# Finding the biaxial strain in the (0001) plane that gives Si3N4 (P31c) a chosen band gap

The question here is at which biaxial strain in the (0001) plane the band gap of Si3N4 (P31c) reaches 4.35 eV, to within 0.03 eV. We answer it with PBEsol calculations in GPAW. The set of possible runs is fixed: 0, +1, +2 and +3 %.

At 0 %, the first value obtained is 4.52 eV. The first run used the setting at one end of the range, and its value came out too high. That leaves only the settings on one side, so +1 % is tried next. It gives 4.34 eV. That is within the tolerance, and the search is complete. By interpolation between the runs, exactly 4.35 eV would fall at about +0.94 %.